Which of 15 crystals that contain indium has a minimum direct gap of 1.925 eV, within 0.090 eV? We calculate the minimum direct gap one candidate at a time with r2SCAN in the unnamed plane-wave code.

The table shows the mean nearest-neighbour distance of every candidate, taken from earlier calculations.

| candidate | structure | mean nearest-neighbour distance (Å) |
|---|---|---|
| Ca2In2O5 | Pmm2 | 2.08 |
| K2GaInS4 | I-4 | 2.53 |
| In5BP6 | Cm | 2.31 |
| Sc4InN5 | R-3m | 2.26 |
| AlGaIn2Sb4 | Cm | 2.71 |
| Lu3InN4 | I4/mmm | 2.35 |
| AlGa2In2As5 | I-4m2 | 2.50 |
| Sc2AlInO6 | R3 | 1.98 |
| LaIn2N3 | P-3m1 | 2.42 |
| YGa2InN4 | Cm | 2.09 |
| Al3In3Sb5As | Pmm2 | 2.68 |
| GaInBN3 | P3m1 | 1.79 |
| Al3In5As4P4 | Cm | 2.48 |
| In2Se3 | Immm | 2.71 |
| YSc2In2N5 | C2/m | 2.27 |

The search relies on earlier results for crystals that contain indium, in which a larger mean nearest-neighbour distance mostly comes with a smaller minimum direct gap.

1. The search begins with In5BP6. Its minimum direct gap is 0.911 eV.
2. Too low. We therefore turn to Ca2In2O5, whose mean nearest-neighbour distance is smaller at 2.08 Å, and obtain 1.895 eV.

This is the crystal in question, and the search ends after two runs.